## Electron affinity across a set of films with (10-10) faces

Using PBE0@PBE in GPAW 26.7.0, the electron affinity of 8 films with (10-10) faces is calculated one candidate at a time until one lies within 0.100 eV of 3.113 eV. The crystal structures were relaxed beforehand with PBEsol. For each candidate, the band gap from earlier calculations is given in the table.

\begin{tabular}{lrrr}
\hline
candidate & crystal structure & film & band gap (eV) \\
\hline
CdS(10-10) & wurtzite & 14.3 Å & 3.005 \\
AlInO3(10-10) & P6\_3/mmc & 11.3 Å & 3.679 \\
BeO(10-10) & wurtzite & 7.0 Å & 7.972 \\
Cd4TeSe3(10-10) & – & 15 Å, Te at the surface & 1.962 \\
SnO2(10-10) & P3\_121 & 10.6 Å & 3.571 \\
CsMgCl3(10-10) & P6\_3/mmc & 6.2 Å & 7.065 \\
Cd4Se3S(10-10) & – & 15 Å, S at the surface & 2.569 \\
GaN(10-10) & wurtzite & 5.5 Å & 3.815 \\
\hline
\end{tabular}

Since earlier results for films with (10-10) faces mostly pair a larger band gap with a smaller electron affinity, the candidates are chosen accordingly.

1. The first candidate is Cd4Se3S(10-10), with an electron affinity of 4.168 eV.
2. The value is too high, so we turn to GaN(10-10), whose band gap is larger at 3.815 eV. Its result is 3.149 eV.

With a result inside the tolerance, this is the crystal sought, found after two runs.